This search goes through 13 crystals with the zinc-blende structure to find a Young's modulus of 95.61 GPa, within 4.00 GPa. We calculate the Young's modulus with SevenNet-0 in SevenNet 0.13.0 for one crystal at a time.

Earlier calculations give the mean nearest-neighbour distance of each candidate, as the following table lists.

```
candidate,mean nearest-neighbour distance (Å)
ScN,2.12
GaSb,2.69
HfC,2.18
AlP,2.38
RbF,2.73
LaAs,2.94
GeSn,2.69
BeTe,2.45
InBi,2.97
HgSe,2.72
InGe,2.70
ZnO,2.01
SiC,1.90
```

To choose among the candidates, the search uses what earlier results show for crystals with the zinc-blende structure, namely that a larger mean nearest-neighbour distance mostly comes with a lower Young's modulus.

For InGe, the first candidate, the calculated Young's modulus is 33.67 GPa. The value falls short, so the search moves to a smaller mean nearest-neighbour distance. AlP, at 2.38 Å, returns 82.26 GPa. A linear estimate from the last two results points to a mean nearest-neighbour distance near 2.29 Å. The closest remaining candidate is HfC (2.18 Å), which yields 94.41 GPa. So the search ends here, with the crystal it looks for.